We determine the share of Ge replaced by Si at which the lattice parameter c of NiGe (Pnma) reaches 5.684 Å within 0.007 Å, using PET-OMat-S calculations in UPET. Calculations are available only at the following settings: 0, 25, 50, 75 and 100 %.

The search starts at 0 %, giving 5.816 Å. With the first result, obtained at the end of the range, exceeding the target, the remaining candidates all lie on one side. 25 % follows and yields 5.789 Å. The step went the right way but fell short. A run further on, at 50 %, yields 5.740 Å. A linear fit to the two most recent results places the target near 79 %. At 75 %, the nearest setting available, the result is 5.716 Å. Since the previous step was too small, the next setting is 100 %, with 5.682 Å. With this result inside the tolerance, the search concludes after five runs.

All runs described above are listed below in the order performed.

| share replaced (%) | c (Å) |
|---|---|
| 0 | 5.816 |
| 25 | 5.789 |
| 50 | 5.740 |
| 75 | 5.716 |
| 100 | 5.682 |